Among 14 crystals that contain arsenic, we look for one whose volume per atom comes to 9.8 Å³, allowing 0.8 Å³ either way. We calculate the volume per atom with SevenNet-0+D3(BJ) in SevenNet 0.13.0, one crystal at a time.

We already know the mean atomic mass of every candidate. It is shown in the table below.

| candidate | mean atomic mass (u) |
|---|---|
| Na2AsPH8O10 (Pm) | 14.5 |
| In2BiAs (P-4m2) | 128.4 |
| AlInAs2 (P-4m2) | 72.9 |
| SbAsTe2S (R3m) | 96.8 |
| GaInAs2 (P-4m2) | 83.6 |
| In8As3P5 (Pm) | 81.1 |
| Al5Sb4As (Imm2) | 69.7 |
| AuBiAsI (R3m) | 151.9 |
| Al8As3P5 (Pm) | 37.2 |
| Ga3InAs4 (Pm) | 78.0 |
| GaAsO4 (P3_121) | 34.8 |
| Ga8As3P5 (Pm) | 58.6 |
| AlAsO4 (P3_121) | 27.7 |
| MgCdGe2As4 (I-4) | 72.7 |

When we choose among the candidates, a pattern from earlier results helps. In crystals that contain arsenic, those with a higher mean atomic mass mostly also have a larger volume per atom.

We begin the search with Ga8As3P5. The result is 21.1 Å³.

Since the value exceeds the target, the next candidate should have a lower mean atomic mass. The calculation for AlAsO4, whose mean atomic mass is 27.7 u, gives 13.6 Å³.

To bring the value down, a crystal with a lower mean atomic mass is needed. Na2AsPH8O10, with a mean atomic mass of 14.5 u, gives 9.9 Å³.

The calculation for Na2AsPH8O10 gives 9.9 Å³, which is close enough to 9.8 Å³. We are done after three runs.